# Finding the biaxial strain in the (0001) plane at which MgSiO3 (R-3) reaches a target strain normal to the plane

To answer at which biaxial strain in the (0001) plane the strain normal to the plane of MgSiO3 (R-3) reaches 1.4 % within 0.1 %, runs with PET-OMat-S in UPET are carried out. Within this work, runs are possible at -3, -1.5, +1.5 and +3 % and at no other settings.

First, +3 % is tried, giving -1.2 %.
It is known that a crystal that is stretched in a plane usually gets thinner across it. With the present value too low, the next run therefore uses -1.5 %, which yields 0.6 %.
The last two runs, joined by a straight line, place the target at about -3.5 %. At -3 %, the nearest setting to that, the result is 1.3 %.
Since this result is close enough to the target of 1.4 %, the search ends.